# Search over share of Si replaced by Sn for a target density in Si5Ge3 (Cm)

At what share of Si replaced by Sn does the density of Si5Ge3 (Cm) come to 4.7 g/cm³, within 0.1 g/cm³? To answer this, we carried out PET-MAD-S 1.6 calculations with UPET. Only the settings 0, 40, 60, 80 and 100 % are accessible in these calculations.

We started at 0 %, which gives 3.3 g/cm³.

Because the first run was made at an extreme setting and its value came out too low, the search can move in one direction only. With 40 %, the result is 4.3 g/cm³.

Fitting a straight line to the last two points gives an estimate of about 56 %. The next run is at the nearest available setting, 60 %, and gives 4.7 g/cm³.

This is within the tolerance, so the search is complete.

The following table gives the complete list of runs, kept in the order in which they were done.

\begin{tabular}{lr}
\hline
share replaced (\%) & density (g/cm³) \\
\hline
0 & 3.3 \\
40 & 4.3 \\
60 & 4.7 \\
\hline
\end{tabular}